The task is to find, among 13 crystals with the spinel structure, one whose band gap equals 1.51 eV within 0.10 eV. Each candidate is calculated in turn with VASP at the SCAN level.

In the following table, the mean nearest-neighbour distance known from earlier calculations is shown for each candidate.

```
candidate	mean nearest-neighbour distance (Å)
MgGa2O4	1.97
In2CdS4	2.57
Si2GeN4	1.87
MgSc2O4	2.05
MgAl2O4	1.92
MgIn2O4	2.07
Al2CdTe4	2.80
Al2CdSe4	2.58
Y2CdS4	2.61
CaCo2S4	2.36
MgTi2O4	1.97
Sc2CdS4	2.54
MgCo2S4	2.30
```

The choice is guided by earlier results for crystals with the spinel structure, in which the band gap is mostly smaller where the mean nearest-neighbour distance is larger.

1. For MgGa2O4, the first candidate, a band gap of 4.01 eV is calculated.
2. The value exceeds the target. Next, CaCo2S4 is chosen for its larger mean nearest-neighbour distance (2.36 Å), and 1.50 eV is obtained.

The crystal looked for is thus identified, its result matching the target of 1.51 eV.